**Tuning the minimum direct gap of SiSn (C2/c) by biaxial strain in the (001) plane**

The target is a minimum direct gap of 0.533 eV for SiSn (C2/c), within 0.010 eV. We calculate with r2SCAN in VASP to locate the biaxial strain in the (001) plane that gives it. Runs are available at -1, -0.5, 0, +0.5 and +1 % and at no other setting.

The first run, at -0.5 %, gives 0.653 eV. The value lies above the target. With only one run, the direction is unclear, so a second run at 0 % follows and gives 0.606 eV. A straight line through the last two runs reaches the target at about +0.78 %. The nearest available setting, +1 %, gives 0.500 eV. Drawing a straight line through the last two results places the target near +0.69 %. We take +0.5 %, the nearest setting we can use, and obtain 0.554 eV. Between +0.5 % and +1 %, two adjacent settings, the result passes through 0.533 eV. Neither setting comes within the tolerance, and the search ends here. +0.5 % lies closest with 0.554 eV. A straight line through both results meets the target at about +0.69 %.